Adjustment of biaxial strain in the (001) plane to a target mean nearest-neighbour distance in Al3Ga3As5N (Pmm2)

For Al3Ga3As5N (Pmm2), the biaxial strain in the (001) plane is sought at which the mean nearest-neighbour distance equals 2.3877 Å within a tolerance of 0.0010 Å. The calculations use MACE-MPA-0 in MACE 0.3.16. At settings other than -1.6, -0.8, 0, +0.8 and +1.6 %, no runs could be done.

The calculation at -0.8 % serves as a starting point and gives 2.3696 Å.

It is known that stretching a crystal usually moves its atoms apart. With the current value too low, the search therefore moves to +0.8 %, where the result is 2.3814 Å.

Drawing a straight line through the two most recent results gives an estimate of about +1.65 %. At the nearest available setting, +1.6 %, the value is 2.3872 Å.

This result is close enough to the target of 2.3877 Å, so the search stops here, after three runs in total.